To identify which of 9 elemental crystals had a maximum atomic spin moment of 6.70 μB within 0.30 μB, the candidates were calculated individually with PBEsol in VASP. Values of the mean nearest-neighbour distance for each candidate were available from earlier calculations and are listed in the following table.

```json
[
  {"candidate": "Pr (fcc)", "mean nearest-neighbour distance (Å)": 3.1776},
  {"candidate": "Co (hcp)", "mean nearest-neighbour distance (Å)": 2.4351},
  {"candidate": "Co (Fd-3m)", "mean nearest-neighbour distance (Å)": 2.3940},
  {"candidate": "Ni (Cmcm)", "mean nearest-neighbour distance (Å)": 2.3670},
  {"candidate": "Fe (P4_132)", "mean nearest-neighbour distance (Å)": 2.3577},
  {"candidate": "Gd (fcc)", "mean nearest-neighbour distance (Å)": 3.5042},
  {"candidate": "Ni (P6_3/mmc)", "mean nearest-neighbour distance (Å)": 2.4451},
  {"candidate": "Gd (hcp)", "mean nearest-neighbour distance (Å)": 3.5145},
  {"candidate": "Er (fcc)", "mean nearest-neighbour distance (Å)": 3.4998}
]
```

Earlier work on elemental crystals had shown a general tendency for a larger mean nearest-neighbour distance to accompany a larger maximum atomic spin moment, and the search followed this tendency.

Starting with Ni (Cmcm), the calculation gave 0.64 μB.

The value lay below the target, so the search moved to a larger mean nearest-neighbour distance. For Gd (hcp), with 3.5145 Å, the calculation gave 7.01 μB.

By a linear estimate from the two latest results, the target corresponds to a mean nearest-neighbour distance of about 3.4587 Å. The closest remaining candidate, Er at 3.4998 Å, yielded 2.34 μB.

To raise the result, a candidate with a larger mean nearest-neighbour distance was selected, namely Gd (fcc) (3.5042 Å). It gave 6.91 μB.

This crystal satisfied the requirement of 6.70 μB, and the search closed after four runs.